At what biaxial strain in the (001) plane does the in-plane stress of ScAlO3 (C2/m) reach -5.35 GPa, within 0.50 GPa? Calculations with PBEsol in VASP were used to find out. Calculations are available only at the following settings: -1.6, -0.8, +0.8 and +1.6 %.

The first run, at +1.6 %, gives 5.24 GPa. The value so far is too high. Since more stretching needs more tensile stress, the next setting to try is +0.8 %, which gives 2.68 GPa. A straight-line estimate through the last two runs lands at about -1.71 %. Since -1.6 % is the nearest available setting, that was run next, giving -5.57 GPa. That meets the target within the tolerance, which ends the search after three runs.